# Li2Si2O5 (Ccc2): biaxial strain in the (001) plane required for a given band gap

Calculations with PBEsol in VASP 6.6.1 are used to find the biaxial strain in the (001) plane at which the band gap of Li2Si2O5 (Ccc2) equals 5.071 eV to within 0.010 eV. Calculations are restricted to the settings 0, +1, +2 and +3 %.

Run 1 at +1 %: 5.146 eV.

This is too high, and the direction is not yet known. A second run at +3 % gives 5.053 eV.

With the target bracketed by +1 % and +3 %, the intermediate setting +2 % is chosen. It gives 5.103 eV.

The search stops here without a result inside the tolerance. The target, 5.071 eV, falls between the values from the neighbouring settings +2 % and +3 %. Setting +3 % gives the closest value, 5.053 eV. By linear interpolation, the target would be reached at about +2.6 %.